# The maximum atomic spin moment of crystals that contain europium: locating a chosen value

To find which of 13 crystals that contain europium reaches a maximum atomic spin moment of 6.71 μB within 0.01 μB, calculations with PBE+U in VASP 6.6.1 are made candidate by candidate.

For each candidate, earlier calculations give the volume per atom shown in the table.

```
candidate     structure  volume per atom (Å³)
EuFeCo4            Immm                  14.6
LiEu2Ge2         P4/mbm                  27.3
Eu2MgWO6          Fm-3m                  12.9
Li2EuTa2O7       I4/mmm                  12.2
Eu2Mn6Ga3Co8       R-3m                  14.5
EuCrSb3            Pbcm                  26.1
Eu2Mg7F18           P-1                  12.2
Eu2AlAu2         P4/mbm                  26.2
Eu2SnP2            Ibam                  28.8
Eu3Zn10Rh          Pmmm                  21.5
K4Eu2SnBi4           Cm                  41.6
Eu3Rh2Si2          Pbcm                  23.1
EuAu4Sb12          Im-3                  28.6
```

Earlier results for crystals that contain europium show that those with a larger volume per atom mostly have a larger maximum atomic spin moment, which guides the choice among these candidates.

For EuAu4Sb12, the first candidate, the result is 6.76 μB. With the result above the target, Li2EuTa2O7 is chosen for its smaller volume per atom of 12.2 Å³. It gives 6.71 μB. Since this is within the tolerance of the target value, this crystal is the one that was looked for, found after two runs.